# Search over share of Sb replaced by As for the volume per atom of Sb2Se3 (Pnma)

Goal: find the share of Sb replaced by As at which the volume per atom of Sb2Se3 (Pnma) reaches 23.62 Å³, within 0.10 Å³. Calculations with PET-OMat-S+D3(BJ) in UPET. Only 0, 37.5, 62.5, 75 and 100 % are open for calculation.

The starting run, at 75 %, yields 24.49 Å³. Too high, and the direction is not yet known. Second run at 37.5 %: 25.60 Å³.

The result moved away from the target, so 100 %, on the other side, is next: 23.67 Å³. Close enough to the target of 23.62 Å³. Search finished.